Screening of crystals that contain tellurium for a target maximum atomic spin moment

A maximum atomic spin moment of 5.5 μB, within 0.1 μB, is the target for a search among 13 crystals that contain tellurium. Each candidate is calculated in turn with r2SCAN in VASP.

For each candidate, the volume per atom has been obtained in earlier calculations. The values are as follows.

```
candidate,volume per atom (Å³)
Fe6TeSe5 (R32),18.407
MnHgTe2 (Cm),33.408
CrCdTe2 (R3m),32.789
VTe2 (Pa-3),26.103
Mn3ZnTe4 (P-43m),31.375
TbTe (rock salt),30.545
FePdTe2 (P-3m1),21.535
MnCdTe2 (Cm),33.431
Cr2FeTe4 (spinel),26.050
Cs2MnTe2 (Ibam),44.846
CuPb2TeO6 (I4/m),12.942
Fe2TeS6 (P4_2/mnm),19.600
Eu2HgTe2Se (I4/mmm),31.970
```

For crystals that contain tellurium, earlier results indicate that the maximum atomic spin moment is mostly larger where the volume per atom is larger. Candidates are chosen accordingly.

Calculation of the first candidate, Fe6TeSe5, yields 3.2 μB. As the last value lies below the target, Eu2HgTe2Se, with a larger volume per atom of 31.970 Å³, follows. It yields 6.4 μB. A straight line through the last two results puts the target at a volume per atom of about 28.155 Å³. Of the remaining candidates, VTe2 comes nearest (26.103 Å³) and gives 2.6 μB. By linear estimate, the target corresponds to a volume per atom of about 30.580 Å³. The next candidate is therefore TbTe, whose volume per atom is 30.545 Å³. It gives 5.5 μB. The crystal sought is thereby found, and no further candidates are examined.